Task: among 10 crystals that contain barium, identify one whose formation energy is -3.238 eV/atom to within 0.100 eV/atom. The formation energy is obtained with MACE-MPA-0 calculations in MACE 0.3.16, one crystal at a time. From earlier calculations, the volumes per atom of the candidates are as follows.

| candidate | structure | volume per atom (Å³) |
|---|---|---|
| BaSrTi2O6 | I4mm | 12.9 |
| BaSrHfNbO6 | P4/nmm | 14.3 |
| BaSrHfSnO6 | P4/nmm | 14.4 |
| BaCaAl7Ga | P2 | 22.4 |
| Ba2NaCu2AgO4 | P-1 | 19.0 |
| BaNi2SbAs | I4mm | 22.0 |
| BaZrAl8 | C2/m | 20.8 |
| Ba2TaBiO6 | I4/m | 16.3 |
| Ba4Sb2O | I4/mmm | 37.2 |
| BaSc2NbO6 | R32 | 13.8 |

Among crystals that contain barium, a larger volume per atom has mostly gone with a higher formation energy in earlier results, and we use this to choose.

The calculation for BaSc2NbO6, taken first, gives -2.992 eV/atom. Above target, so the next candidate has a smaller volume per atom. This is BaSrTi2O6, at 12.9 Å³, giving -3.255 eV/atom. This crystal therefore meets the requirement, which ends the search.